Adjusting pressure to reach a target density in BaTiO3 (Amm2)

We want the pressure at which BaTiO3 (Amm2) has a density of 5.904 g/cm³, to within 0.020 g/cm³. The runs below use PBE in VASP 6.6.1. Only the settings 0, 3, 6 and 9 GPa can be used here, so any value in between has to be judged from these runs.

Run 1 is at 0 GPa and yields 5.715 g/cm³.

The current value is too low, and pressure raises the density. This points to 3 GPa as the next setting. The run gives 5.891 g/cm³. This is acceptably close to the target of 5.904 g/cm³, so the search is complete.